**Which of the crystals that contain beryllium has the wanted transverse speed of sound**

Which of 11 crystals that contain beryllium has a transverse speed of sound of 2.8 km/s, within 0.2 km/s? The transverse speed of sound is calculated with r2SCAN in VASP, one candidate at a time.

The volume per atom of the candidates, from earlier calculations, is as follows.

| candidate | volume per atom (Å³) |
|---|---|
| Be2C (antifluorite) | 6.8 |
| BeAg2PbS4 (I-42m) | 21.8 |
| BeSe (zinc blende) | 17.2 |
| BeO (P4_2/mnm) | 7.1 |
| BeSe (rock salt) | 14.9 |
| MnBeSe2 (P-4m2) | 21.2 |
| BeS2 (Cccm) | 20.9 |
| Be2TeSe (I-42d) | 19.9 |
| Be3HgSeS3 (P3m1) | 17.6 |
| BeSnSb2 (I-42d) | 28.3 |
| Be2SiGeAs2P2 (P1) | 18.2 |

For crystals that contain beryllium, earlier results show that volume per atom and transverse speed of sound mostly move in opposite directions: a larger volume per atom usually means a lower transverse speed of sound. The choice follows from this.

We begin with MnBeSe2. Its transverse speed of sound comes out as 2.5 km/s.

Too low. A smaller volume per atom should help, so the next candidate is Be2TeSe, with a volume per atom of 19.9 Å³. It gives 3.2 km/s.

The linear estimate from the last two results is a volume per atom of about 20.6 Å³. Of the crystals left, BeS2, at 20.9 Å³, is nearest, and it gives 2.7 km/s.

Since this result lies within the tolerance, this crystal is the one sought.